Finding a crystal with a given density among crystals that contain calcium

Exercise: which of 13 crystals that contain calcium has a density of 3.706 g/cm³, within 0.100 g/cm³? The density is calculated with PBE+D3(BJ) in CP2K, one candidate at a time. The mean atomic mass of each candidate is already known. It is listed below.

```
candidate    structure  mean atomic mass (u)
CaCdAsBr         P-6m2                    77
CaCuSnO4          I4mm                    41
BaSrCa4F12        C2/m                    34
CaCO3             R-3c                    20
CaO3              Pmm2                    22
CaS3              Pmm2                    34
SrCaSnPbO6          Cm                    55
Ca3PbO           Pm-3m                    69
Ca12SiGe3O4       Pmm2                    40
Ca2ZnBi2          Ibam                   113
CaMg2         P6_3/mmc                    30
BaCaMgTeO6       F-43m                    43
CaAg              Cmcm                    74
```

To choose, we look at earlier results for crystals that contain calcium. There, a higher density mostly goes with a higher mean atomic mass.

For CaMg2, the first candidate, we get 1.794 g/cm³. The result lies below the target. So we turn to Ca3PbO, which has a higher mean atomic mass of 69 u. Its value is 5.029 g/cm³. Fit a straight line to the last two results. The target then lies at a mean atomic mass of roughly 53 u. So we take SrCaSnPbO6, whose mean atomic mass is 55 u. It gives 6.497 g/cm³. For SrCaSnPbO6 the value moved the wrong way. The rule of thumb fails here. The mean atomic mass alone does not decide the result. We continue. We are too high. A crystal with a lower mean atomic mass should help. BaSrCa4F12 has 34 u and gives 3.720 g/cm³. So this is the crystal we wanted. The search took four runs.